Screening crystals that contain copper for a target mean nearest-neighbour distance

This memo tracks a search over 13 crystals that contain copper. Target mean nearest-neighbour distance: 2.09 Å, within 0.03 Å. Runs use PBE in VASP, one crystal at a time.

The search starts from the known mean atomic mass of each crystal, listed here.

| candidate | mean atomic mass (u) |
|---|---|
| Ni3CuAg2 (P3m1) | 76 |
| ZnIn4CuO8 (F-43m) | 51 |
| InNiCuSb (Pm) | 90 |
| TaCu (CsCl type) | 122 |
| GaCuO2 (Cmmm) | 41 |
| CuPdSn2 (Pnnm) | 102 |
| CuRhP (P-62m) | 66 |
| Cu2BiSbS4 (P2_1/m) | 73 |
| Ti2NiCu3W2 (I4mm) | 89 |
| Mn2ZnIn8Cu (P422) | 96 |
| InCuSeS (I2_12_12_1) | 72 |
| Cu3Ag2PdSn2 (Pm) | 94 |
| MnCuSe2 (P3m1) | 69 |

The choice follows a trend seen in earlier results. For crystals that contain copper, those with a higher mean atomic mass mostly have a larger mean nearest-neighbour distance.

First candidate: Cu3Ag2PdSn2. Its mean nearest-neighbour distance is 2.77 Å.

The result is above target. We move to a lower mean atomic mass and pick GaCuO2 (41 u). Result: 1.94 Å.

The last two results, on a straight line, point to a mean atomic mass of about 51 u. ZnIn4CuO8 (51 u) is nearest and gives 2.10 Å.

This is the crystal in question, and the search is done.